The question is at which share of Sb replaced by Te the lattice parameter a of GaInSb2 (P3m1) reaches 4.574 Å, within 0.006 Å. Calculations with PBEsol in VASP answer it. Runs are available only at the following settings: 0, 5.56, 12.5 and 25 %.

At 5.56 % the result is 4.487 Å.

The result is too low. A second point is needed to find the direction. At 0 % the value is 4.454 Å.

A linear estimate from the last two runs puts the target near 20.2 %. The run is made at 25 %, the closest setting. The result is 4.570 Å.

This is close enough to the target. No further runs are needed.